# ZrIr2MoSi2 (Pmc2_1): finding the pressure that gives the wanted mean nearest-neighbour distance

The task: find the pressure at which ZrIr2MoSi2 (Pmc2_1) has a mean nearest-neighbour distance of 2.4586 Å, within 0.0010 Å. We use PBEsol in Quantum ESPRESSO 7.5 for each run. Pick from 0, 2, 4 and 8 GPa. Those are the only settings we can run.

We start at 0 GPa. The result is 2.4707 Å. The last value was too high. Since pressure usually brings the atoms closer together, the right move is toward 4 GPa. The result there is 2.4585 Å. Good, that is within the tolerance. No more runs are needed. If we interpolate between the runs, the value hits exactly 2.4586 Å at about 3.97 GPa.